The question considered is which of 11 crystals with the wurtzite structure reaches a density of 1.6 g/cm³, with a tolerance of 0.1 g/cm³. The density is computed candidate by candidate, with PBE in VASP 6.6.1. The candidates and their known mean atomic mass are as follows.

| candidate | mean atomic mass (u) |
|---|---|
| InF | 66.91 |
| AgI | 117.39 |
| GaN | 41.87 |
| CuCl | 49.50 |
| GaSb | 95.74 |
| GaC | 40.87 |
| CaF | 29.54 |
| GaP | 50.35 |
| GaAs | 72.32 |
| LiCl | 21.20 |
| CaCl | 37.76 |

Earlier results for crystals with the wurtzite structure show that those with a higher mean atomic mass mostly have a higher density. This guides the choice of the next candidate.

For GaSb, the first crystal calculated, the density is 5.3 g/cm³.

The value is above the target. Next comes a crystal with a lower mean atomic mass: LiCl, at 21.20 u. Its result is 1.7 g/cm³.

This crystal is the one that was sought, and the search ends here.